I wanted to find the biaxial strain in the (111) plane at which Si (diamond) had a band gap of 1.694 eV, to within 0.005 eV, and ran PBE0@PBE calculations in GPAW to find it. I used structures that had been relaxed beforehand with PBE. Only the settings 0, +0.5, +1 and +1.5 % were available for runs, so I could not check anything in between.

At 0 %, the first result was 1.788 eV.

The result from the first run, made at an end setting, was too high. Because no setting existed past that end, the search could only continue in one direction, and +1 % gave 1.728 eV.

The last two runs, joined by a straight line, pointed to about +1.57 %. The closest setting I could use was +1.5 %, and it gave 1.697 eV.

With that run inside the tolerance, the search was complete after three runs.

Here are all the runs described above, in the order I ran them:

```json
[
  {"strain (%)": 0, "band gap (eV)": 1.788},
  {"strain (%)": 1, "band gap (eV)": 1.728},
  {"strain (%)": 1.5, "band gap (eV)": 1.697}
]
```